At which biaxial strain in the (0001) plane does the volume per atom of Zr2Hf2WC5 (R-3m) reach 11.788 Å³, within 0.020 Å³? You answer this with PBEsol calculations in VASP. You can run the calculation only at -1, -0.5, 0, +0.5 and +1 %.

Run one uses 0 % and returns 11.943 Å³. The current value is too high. From physics we know that stretching a crystal usually gives it more volume, so -1 % is the sensible next choice. It yields 11.783 Å³. With this result the search is complete. The interpolated setting for exactly 11.788 Å³ is about -0.969 %.